We look for a crystal with a density of 18.5 g/cm³, allowing 0.2 g/cm³, among 13 crystals that contain gold. One candidate at a time is calculated with EAM in LAMMPS. The following table gives the known mean atomic mass of every candidate.

| candidate | structure | mean atomic mass (u) |
|---|---|---|
| Ag3Au | I4/mmm | 130 |
| Au6Pt6W3Mo | I4mm | 187 |
| Ni2Au | I4/mmm | 105 |
| TiAu | Pmma | 122 |
| AgAu | P3m1 | 152 |
| FeCoAu | Pmm2 | 104 |
| Co2Au3 | R-3m | 142 |
| AgAu2Pt | P-6m2 | 174 |
| AgAuPd2 | Pmm2 | 129 |
| AgAu7 | Pmmm | 186 |
| AuMo | CsCl type | 146 |
| Ni5Au2 | C2/m | 98 |
| AuW | CsCl type | 190 |

Earlier data on crystals that contain gold show a tendency that helps here. Those with a higher mean atomic mass mostly also have a higher density, and the next candidate is chosen accordingly.

For AuMo, the first candidate, the calculated density is 14.6 g/cm³. Since the result lies below the target, we turn to a crystal with a higher mean atomic mass. This is AuW, at 190 u, and it gives 18.6 g/cm³. The search ends with this crystal, after two runs.